GaAlAs2 (P-4m2): reaching a target in-plane stress by varying the biaxial strain in the (001) plane

For GaAlAs2 (P-4m2), the task is to find the biaxial strain in the (001) plane at which the in-plane stress comes to 0.9 GPa, give or take 0.2 GPa. The runs were done with PBE in Quantum ESPRESSO. Keep in mind that we can only run the calculations at -2, -1, +1 and +2 %, so the answer has to be one of those settings.

Starting at +2 %, the value is 1.9 GPa.

The current result is too high, and more stretching needs more tensile stress. Putting those two together, the next setting to try was +1 %. It gave 1.0 GPa.

That is within the tolerance, so the search stops here.